## Finding the biaxial strain in the (010) plane at which Al7InP4N4 (Cm) reaches a target mean nearest-neighbour distance

Which biaxial strain in the (010) plane gives Al7InP4N4 (Cm) a mean nearest-neighbour distance of 2.049 Å? We accept results within 0.002 Å. The calculations use CP2K with LDA. We can only run the calculation at 0, +1, +2 and +3 %. No other settings are available.

At 0 %, the first run gives 2.024 Å. The last run gives a value that is too low. The next setting follows from the fact that stretching a crystal usually moves its atoms apart. It is +1 %, and it gives 2.033 Å. A linear estimate puts the target at about +2.8 %. We choose the nearest setting, +3 %. The run gives 2.053 Å. Since the target falls between the results at +1 % and +3 %, we go to +2 %. There we obtain 2.043 Å. There is no setting between +2 % and +3 %. The target, 2.049 Å, falls between their results, but neither is close enough. The best we can do is +3 %, which gives 2.053 Å. If the value changed linearly between the two, it would reach the target at about +2.6 %.